Tuning the density of states near the Fermi level of V2CuAuSe4 (P-6m2) by pressure

For V2CuAuSe4 (P-6m2) we search for the pressure that gives a density of states near the Fermi level of 0.402 states/eV per atom within 0.002 states/eV per atom. Each run is a PBEsol calculation in Quantum ESPRESSO. Keep in mind that the geometries were taken from a PBE relaxation done beforehand. Runs are possible only at 0, 5, 10 and 15 GPa.

A first calculation at 0 GPa yields 0.512 states/eV per atom. The first run sat at one end of the available range and came out too high, so only settings on one side remain. The next run uses 10 GPa and gives 0.406 states/eV per atom. The value moved toward the target but did not reach it, so we push on to 15 GPa. The result is 0.401 states/eV per atom. That is close enough to 0.402 states/eV per atom to count, so the search ends after three runs. The setting that would give exactly 0.402 states/eV per atom lies, by interpolation, near 14.00 GPa.